Goal: find, among 12 crystals that contain indium, a crystal with a mean nearest-neighbour distance of 2.8459 Å, within 0.0300 Å. We run SevenNet-l3i5 in SevenNet on one candidate at a time.

Here's the mean atomic mass of each candidate, which we already know:

| candidate | mean atomic mass (u) |
|---|---|
| InAu2Pd (P3m1) | 153.79 |
| Sc4InN5 (C2/m) | 36.47 |
| AlGa3In4As2P6 (Pm) | 64.44 |
| InBO3 (R-3c) | 34.73 |
| YIn2BiO6 (P-3m1) | 62.35 |
| Sc2Ga2InN5 (R-3m) | 41.42 |
| Ga4In2Sb3As2P (Pm) | 87.89 |
| Hf2InCuO6 (P4/mmm) | 63.13 |
| AlInP2 (P-4m2) | 50.94 |
| Sc3In2N5 (C2/m) | 43.45 |
| YSc2In2N5 (P1) | 47.85 |
| AlIn2BN4 (Cm) | 40.43 |

In crystals that contain indium, the trend from earlier results is that the mean nearest-neighbour distance is mostly larger where the mean atomic mass is higher. We'll let that guide the choice. First up is YSc2In2N5: 2.2826 Å. This is too low. A crystal with a higher mean atomic mass is next. This is Ga4In2Sb3As2P, with a mean atomic mass of 87.89 u. It gives 2.5570 Å. Too low. Next is InAu2Pd, whose mean atomic mass is higher at 153.79 u, and it gives 2.8277 Å. That matches the target of 2.8459 Å within the tolerance, so this crystal is the one we wanted.